Among 16 crystals of space group Cmmm that contain molybdenum, I wanted to find one with a longitudinal speed of sound of 3.89 km/s, allowing 0.07 km/s. Rather than calculating all of them, I computed the longitudinal speed of sound with PET-OMAD-S in UPET 0.3.1 for one candidate after another. I begin with the mean nearest-neighbour distance of the candidates, known from earlier calculations and given in the table below.

```
candidate,mean nearest-neighbour distance (Å)
W2MoS3O6,2.007
AgMo,2.621
WMo2O9,1.899
NbMo,2.756
Al4RuMo,2.623
WMo,2.715
TaMo3,2.704
TaNbMo2,2.748
TiMo3,2.689
Ta5Mo,2.772
TiMoS4,2.355
NbMo3,2.704
W2MoS8O,2.268
NbWMo2,2.714
VMo,2.594
VMo3,2.624
```

To choose among the candidates, I rely on a trend seen in earlier results for crystals of space group Cmmm that contain molybdenum: where the mean nearest-neighbour distance is larger, the longitudinal speed of sound is mostly lower.

I began with NbWMo2, for which the longitudinal speed of sound comes out as 5.37 km/s. As the value is too high, I went on to NbMo, whose mean nearest-neighbour distance of 2.756 Å is larger. The calculation gives 5.40 km/s. With NbMo the value went the wrong way, against the expected tendency. Clearly the mean nearest-neighbour distance does not settle the matter alone, and the search goes on. Since the value exceeds the target, the next candidate should have a larger mean nearest-neighbour distance. I chose Ta5Mo (2.772 Å) and obtained 3.92 km/s. That matches the target of 3.89 km/s, and the search among the crystals is complete.